At which biaxial strain in its plane does the band gap of ZnH2O2 (single layer) come to 2.31 eV, within 0.01 eV? The search answers this with PBEsol calculations in VASP. Calculations are available only at 0, +0.5, +1 and +2 %.

Run 1 is at 0 % and gives 2.21 eV. A value that is too low came from the first run. That run used a setting at the end of the range. The remaining candidates all lie on one side. +0.5 % comes next. The result is 2.23 eV. A linear estimate gives about +2.50 %. The run is made at +2 %, as close as the settings allow. The result is 2.31 eV. This is within the tolerance. The search ends here.